**Setting the minimum direct gap of MoSe2 (P6_3/mmc) by adjusting the biaxial strain in the (0001) plane**

The aim is to find the biaxial strain in the (0001) plane giving MoSe2 (P6_3/mmc) a minimum direct gap of 1.441 eV, accurate to 0.010 eV. Each run is a PBE+D3(BJ) calculation in GPAW. The set of possible runs is fixed: -2, -1, 0, +1 and +2 %.

At +2 %, the first value obtained is 1.265 eV.

The first run used the setting at one end of the range, and its value came out too low. That leaves only the settings on one side, so +1 % is tried next. It gives 1.353 eV.

The linear estimate based on the last two results is about 0.0 %, so the next run is at 0 %, the nearest available setting. It gives 1.446 eV.

The result lies within the tolerance, which ends the search after three runs.